This search covered 10 crystals that contain selenium and sought an effective hole mass of 0.146 mₑ, within 0.020 mₑ. Each candidate was calculated individually with LDA using SIESTA 5.4.2. Prior calculations supplied the band gap for the candidates, which is tabulated as follows.

| candidate | structure | band gap (eV) |
|---|---|---|
| Zn4Te3Se | Amm2 | 0.869 |
| AlCd2AgSe4 | I-42m | 0.809 |
| Mg3Zn3TeSe3S2 | P31m | 1.805 |
| Mg4Te2SeS | P4mm | 0.945 |
| WMoSe4 | P-3m1 | 0.819 |
| Cd4TeSe2S | Cm | 0.455 |
| MgZnCdTeSe2 | Cmc2_1 | 1.259 |
| Sc2Te2Se | R3m | 0.347 |
| Mg2CdHg2Se5 | I-4m2 | 0.503 |
| Cd3Te2Se | Imm2 | 0.536 |

Previous results on crystals that contain selenium showed the band gap and the effective hole mass mostly rising together, those with a larger band gap having a larger effective hole mass. This guided the search.

1. First, 0.175 mₑ was obtained for Mg2CdHg2Se5.
2. This result was too high, so a crystal with a smaller band gap was taken next: Cd4TeSe2S, with 0.455 eV, gave 0.153 mₑ.

This value fell within the tolerance, so the crystal was accepted and the search was concluded.